Using r2SCAN in the unnamed code, I search for the strain along [110] under uniaxial stress that gives AlP (zinc blende) a minimum direct gap of 3.54 eV, with a tolerance of 0.02 eV. Calculations can be run at 0, +1.2, +2.4 and +3.6 %, but not at values in between or beyond these.

At 0 %, the first calculation yields 3.91 eV.

Because the first run, at the end of the range, gave a value that was too high, I could only move in one direction. I chose +2.4 % and obtained 3.68 eV.

A straight line through the last two runs reaches the target at about +3.9 %. The nearest available setting is +3.6 %, which gives 3.55 eV.

With that, the target is met and no further runs are needed.